This memo sets out a search among 8 crystals of three elements for an effective hole mass of 0.752 mₑ within 0.030 mₑ, calculating one candidate at a time with r2SCAN+D3(BJ) in VASP.

The table below lists the band gap of every candidate, as obtained in earlier calculations.

```
candidate        band gap (eV)
AlB6N7 (Fmm2)              3.7
MoTeS (R3m)                0.6
AsPTe3 (C2/m)              0.3
In2SeS (P6_3mc)            1.1
ZrNCl (R-3m)               2.1
In4Se3S (C2/m)             1.0
Ga2TeSe (P-3m1)            0.9
ZrHf3Se8 (C2/m)            0.7
```

Past results for crystals of three elements suggest that a larger band gap mostly means a larger effective hole mass, and this is used to guide the search.

First candidate: In4Se3S, giving an effective hole mass of 0.264 mₑ. Next comes ZrNCl, chosen for its larger band gap of 2.1 eV because the last result was too low, and it yields 0.962 mₑ. Being too high, this points towards a smaller band gap. The candidate In2SeS, with a band gap of 1.1 eV, gives 0.298 mₑ. Search closed after three runs. On the results to date and the rule used to guide the search, the required crystal should have a band gap between 1.1 eV and 2.1 eV. None of the candidates not yet tried falls within that range. The nearest result was that of ZrNCl, at 0.962 mₑ.